**Finding the biaxial strain in the (0001) plane that gives a target maximum zone-centre phonon frequency without LO shift for GeTe (R3m)**

Calculations with PBEsol in GPAW were used to find the biaxial strain in the (0001) plane at which the maximum zone-centre phonon frequency without LO shift of GeTe (R3m) is 114.33 cm⁻¹, within 0.80 cm⁻¹. Only -1.6, -0.8, 0, +0.8 and +1.6 % can be run, and nothing in between.

At 0 % the result is 122.31 cm⁻¹.
The value is above target. To find the direction, a second run at -1.6 % gives 130.72 cm⁻¹.
The last two runs, joined by a straight line, reach the target at roughly +1.52 %. At +1.6 %, the nearest possible setting, the result is 113.90 cm⁻¹.
Within tolerance. The answer is +1.6 %, with 113.90 cm⁻¹ (three runs in total).

All runs described above, in the order they were made:

| strain (%) | max. phonon at Γ, no LO shift (cm⁻¹) |
|---|---|
| 0 | 122.31 |
| -1.6 | 130.72 |
| 1.6 | 113.90 |